## Finding the biaxial strain in the (001) plane at which Li2AgSb (Cmcm) reaches a target maximum zone-centre phonon frequency without LO shift

The goal is to find the biaxial strain in the (001) plane that brings the maximum zone-centre phonon frequency without LO shift of Li2AgSb (Cmcm) to 321.5 cm⁻¹, with a tolerance of 2.0 cm⁻¹. Each run is a PET-MAD-S 1.6 calculation in UPET. You can only run the calculation at the following settings: 0, +0.8, +1.6 and +2.4 %.

Our first run is at 0 %. The result is 350.8 cm⁻¹. With +1.6 %, the next run gives 325.5 cm⁻¹. This is the only direction left, because the first run used the last setting at one end of the range and its value was too high. That moved toward the target, but not far enough. The next run is further on, at +2.4 %, and gives 315.0 cm⁻¹. Between +1.6 % and +2.4 % there is no other setting to try, and the target of 321.5 cm⁻¹ falls between their results. Neither result is within the tolerance. We report +1.6 % as the closest, with 325.5 cm⁻¹, and note that a straight line between the two results crosses 321.5 cm⁻¹ at about +1.90 %.